Locating a target density of states near the Fermi level among crystals that contain cobalt

One at a time, candidates from 12 crystals that contain cobalt are calculated with PBEsol in GPAW until one shows a density of states near the Fermi level of 0.6 states/eV per atom, within 0.1 states/eV per atom.

The mean nearest-neighbour distance of every candidate is known from previous calculations and is collected in the following table.

```json
[
  {"candidate": "Al2CoRh", "structure": "Heusler", "mean nearest-neighbour distance (Å)": 2.524},
  {"candidate": "MnAlCoNi", "structure": "P4mm", "mean nearest-neighbour distance (Å)": 2.461},
  {"candidate": "TiAl4CoNi2", "structure": "Pmmm", "mean nearest-neighbour distance (Å)": 2.500},
  {"candidate": "CoSn", "structure": "CsCl type", "mean nearest-neighbour distance (Å)": 2.687},
  {"candidate": "CoAuB2", "structure": "Amm2", "mean nearest-neighbour distance (Å)": 1.917},
  {"candidate": "ScTiCo4", "structure": "F-43m", "mean nearest-neighbour distance (Å)": 2.488},
  {"candidate": "CoAg", "structure": "P4/nmm", "mean nearest-neighbour distance (Å)": 2.531},
  {"candidate": "MnCo2Ge", "structure": "Heusler", "mean nearest-neighbour distance (Å)": 2.454},
  {"candidate": "Co2NiSi6", "structure": "P-3m1", "mean nearest-neighbour distance (Å)": 2.291},
  {"candidate": "CoNiCu3Pt", "structure": "P4mm", "mean nearest-neighbour distance (Å)": 2.496},
  {"candidate": "FeCoNiPd", "structure": "P2/m", "mean nearest-neighbour distance (Å)": 2.535},
  {"candidate": "CoNi2Sn", "structure": "Heusler", "mean nearest-neighbour distance (Å)": 2.537}
]
```

For crystals that contain cobalt, previous results indicate that the density of states near the Fermi level is mostly higher where the mean nearest-neighbour distance is larger. The search uses this to select candidates. The first candidate is CoNiCu3Pt, whose density of states near the Fermi level comes out as 1.0 states/eV per atom. To bring the value down, a crystal with a smaller mean nearest-neighbour distance is needed. Co2NiSi6, with 2.291 Å, gives 0.2 states/eV per atom. A straight line through the last two results suggests a mean nearest-neighbour distance near 2.393 Å. MnCo2Ge, at 2.454 Å, is the nearest remaining candidate and yields 0.3 states/eV per atom. The result is too low. The next candidate therefore has a larger mean nearest-neighbour distance: ScTiCo4, at 2.488 Å, which gives 1.1 states/eV per atom. The value exceeds the target, so the search moves to a smaller mean nearest-neighbour distance, taking MnAlCoNi (2.461 Å). Its result is 0.5 states/eV per atom. It is thus the crystal that was looked for.